**Biaxial strain in the (0001) plane needed for a target strain normal to the plane in Mn2TeSe (P-6m2)**

At which biaxial strain in the (0001) plane does Mn2TeSe (P-6m2) have a strain normal to the plane of 1.293 %, within 0.100 %? To be answered by PBE calculations in GPAW. Runs are available only at -1.6, -0.8, +0.8 and +1.6 %.

At +1.6 %: -1.247 %. -0.8 % was chosen next because a crystal that is stretched in a plane usually gets thinner across it and the value so far is too low. It gives 0.620 %. From a linear fit to the last two runs, target near -1.67 %. Closest setting -1.6 % gives 1.237 %. This is within the tolerance around the target of 1.293 %, so the search ends here after three runs.